### Tuning the density of Ga2O3 (R-3c) by share of Ga replaced by Al

The share of Ga replaced by Al is varied until the calculated density of Ga2O3 (R-3c) comes within 0.10 g/cm³ of 3.99 g/cm³. All runs use PBEsol in VASP. The setting can take only the values 0, 25, 50, 75 and 100 %, and no others are available for calculation.

The search begins at 50 %, where the result is 5.27 g/cm³. With the value too high and the trend unknown, the next run is placed at 100 %, giving 3.95 g/cm³. As this is within the tolerance of the target value, no further runs were made. The search required two runs. An interpolation between the runs gives about 98.5 % for exactly 3.99 g/cm³.